**Screening films with (110) faces for a given ionisation energy**

Which of these 10 films with (110) faces comes to an ionisation energy of 5.969 eV, within 0.100 eV? Each is calculated in turn with PBEsol using Quantum ESPRESSO.

The candidates and their mean nearest-neighbour distances, as found in earlier calculations, are these:

<table>
<tr><th>candidate</th><th>crystal structure</th><th>film</th><th>mean nearest-neighbour distance (Å)</th></tr>
<tr><td>RbAuO(110)</td><td>I4/mmm</td><td>7.0 Å</td><td>2.26</td></tr>
<tr><td>Na2ZnGeO4(110)</td><td>C222_1</td><td>10.9 Å</td><td>1.90</td></tr>
<tr><td>RbBr(110)</td><td>CsCl type</td><td>8.6 Å</td><td>3.49</td></tr>
<tr><td>BaTe(110)</td><td>–</td><td>10 Å, Ba at the surface</td><td>3.35</td></tr>
<tr><td>Si2N2O(110)</td><td>Cmc2_1</td><td>4.7 Å</td><td>1.64</td></tr>
<tr><td>TiO2(110)</td><td>C2/m</td><td>3.6 Å</td><td>1.81</td></tr>
<tr><td>Ge2N2O(110)</td><td>Cmc2_1</td><td>9.8 Å</td><td>1.78</td></tr>
<tr><td>NaAgO(110)</td><td>half-Heusler</td><td>3.9 Å</td><td>2.10</td></tr>
<tr><td>CdCN2(110)</td><td>I-42d</td><td>10.3 Å</td><td>1.45</td></tr>
<tr><td>GaN(110)</td><td>zinc blende</td><td>7.9 Å</td><td>1.90</td></tr>
</table>

The choice of candidate follows a pattern seen earlier for films with (110) faces. Where the mean nearest-neighbour distance is larger, the ionisation energy is mostly lower. The calculation for NaAgO(110), the first candidate, gives 4.796 eV. Too low. The next candidate should have a smaller mean nearest-neighbour distance, so we take CdCN2(110) (1.45 Å). Its result is 5.995 eV. That settles the search: this crystal is the one wanted.